## Crystals that contain cobalt with a prescribed formation energy

Problem: which of 12 crystals that contain cobalt has a formation energy of -0.21 eV/atom, within 0.02 eV/atom? The formation energy is calculated with PET-OMat-S in UPET, one candidate at a time.

From earlier calculations, the mean nearest-neighbour distance of every candidate is known. The values are:

```
candidate    structure  mean nearest-neighbour distance (Å)
Fe3Co2Ni3           Pm                                2.448
FeCoPd2         P4/mmm                                2.675
Co2Ni2SiGe3         Pm                                2.327
Fe5Co2Ni3         P2/m                                2.503
CoW7             Im-3m                                2.727
CoCu2Ag          P-6m2                                2.558
Co2Ni3Pt3         Pmmm                                2.574
HfCo4Ge6         I-42m                                2.364
CoPd3Si4            Pm                                2.376
Mn2CoNi         P4/mmm                                2.493
FeCoB2          Pmn2_1                                1.964
Zn2Fe3Co3C2       P4mm                                2.023
```

The choice is guided by earlier results for crystals that contain cobalt: in these, a larger mean nearest-neighbour distance mostly comes with a higher formation energy.

1. First candidate: Fe3Co2Ni3, with 0.00 eV/atom.
2. The last result is too high, so the next candidate has a smaller mean nearest-neighbour distance: Zn2Fe3Co3C2, with 2.023 Å. It gives -0.03 eV/atom.
3. Too high. Next is a crystal with a smaller mean nearest-neighbour distance, namely FeCoB2 (1.964 Å), which gives -0.36 eV/atom.

The search ends without a match. From the results so far and the rule that guided the search, the wanted crystal should have a mean nearest-neighbour distance between 1.964 Å and 2.023 Å, but none of the untried candidates falls in that interval. The closest result was that of FeCoB2, at -0.36 eV/atom.